I wanted one of 13 crystals that contain aluminium with a maximum zone-centre phonon frequency without LO shift of 696 cm⁻¹, within 20 cm⁻¹. The candidates were calculated one by one with SevenNet-0 in SevenNet 0.13.0. From earlier calculations we already know the mean nearest-neighbour distance of every candidate:

| candidate | mean nearest-neighbour distance (Å) |
|---|---|
| Al4CoNiPt2 (Pm) | 2.4845 |
| Al4Cd (R-3m) | 2.8519 |
| Al3NiPtRh (P3m1) | 2.5558 |
| Zr4AlInC2 (P-6m2) | 2.5139 |
| TiAlCoRu (F-43m) | 2.5928 |
| AlGa3In2P6 (P3m1) | 2.4200 |
| LaYAl2O6 (Imm2) | 1.9990 |
| Al4Ni2IrRu (R-3m) | 2.5395 |
| LiAlPb2O6 (P4/mmm) | 2.2613 |
| PrAlSn (I4_1md) | 2.8682 |
| SrAlGeH (P3m1) | 2.1105 |
| Y2TiAlO6 (P4/mmm) | 2.0301 |
| Al2PN (R-3m) | 2.2100 |

Looking at earlier results for crystals that contain aluminium, those with a larger mean nearest-neighbour distance tend to have a lower maximum zone-centre phonon frequency without LO shift. I used that to pick candidates.

1. Starting with PrAlSn, the calculated maximum zone-centre phonon frequency without LO shift is 315 cm⁻¹.
2. Too low means going to a smaller mean nearest-neighbour distance. For AlGa3In2P6 (mean nearest-neighbour distance 2.4200 Å) the result is 384 cm⁻¹.
3. Too low. Moving to a smaller mean nearest-neighbour distance, the next candidate is Y2TiAlO6 (2.0301 Å), which gives 703 cm⁻¹.

This crystal fits 696 cm⁻¹, which means the search is over after three runs.